Find, with LAK in VASP, the biaxial strain in its plane that gives WSeS (single layer) a minimum direct gap of 1.42 eV within 0.02 eV. Runs are possible only at 0, +0.8, +1.6 and +3.2 %.

First, at 0 %, the result is 1.78 eV. With the extreme setting the value is too high, which leaves settings on one side only. +0.8 % comes next and gives 1.68 eV. A linear estimate puts the target at about +2.88 %, so +3.2 % is next and gives 1.42 eV. The result is close enough to 1.42 eV, so the search is complete after three runs.